**Which biaxial strain in the (010) plane gives WMo3Te4Se4 (Imm2) the effective hole mass we want**

Goal: find the biaxial strain in the (010) plane at which the effective hole mass of WMo3Te4Se4 (Imm2) is 1.201 mₑ, give or take 0.010 mₑ. The calculations are done with rVV10 in the unnamed code. Only a fixed set of settings is available for runs, namely 0, +0.75, +1.5 and +2.25 %.

Starting at 0 %, we get 1.405 mₑ. With the first run at one end of the range and its value too high, the remaining choices all lie on one side. Running +0.75 % gives 1.290 mₑ. A linear estimate based on the last two runs lands at about +1.33 %. The run at the nearest setting, +1.5 %, gives 1.200 mₑ. The target of 1.201 mₑ is met within the tolerance, and the search ends here.

Every run from the steps above, in order:

\begin{tabular}{lr}
\hline
strain (\%) & hole mass (mₑ) \\
\hline
0 & 1.405 \\
0.75 & 1.290 \\
1.5 & 1.200 \\
\hline
\end{tabular}